**Finding the biaxial strain in the (111) plane that gives CsSnI3 (cubic perovskite) a chosen volume per atom**

Using PET-MAD-S 1.6 in UPET, I searched for the biaxial strain in the (111) plane at which CsSnI3 (cubic perovskite) has a volume per atom of 47.2 Å³, with a tolerance of 0.1 Å³. The calculations were limited to the settings -2.4, -1.6, -0.8 and 0 %. Any answer therefore refers to one of these values rather than to a point in between.

A first run was made at 0 %, and the result is 48.2 Å³. It is known that stretching a crystal usually gives it more volume. As the result up to this point was too high, this pointed towards -1.6 %, which gave 47.5 Å³. A linear estimate based on the last two runs gives about -2.29 %. The nearest available setting is -2.4 %, and there the result is 47.2 Å³. As this falls within the tolerance, no further runs were needed.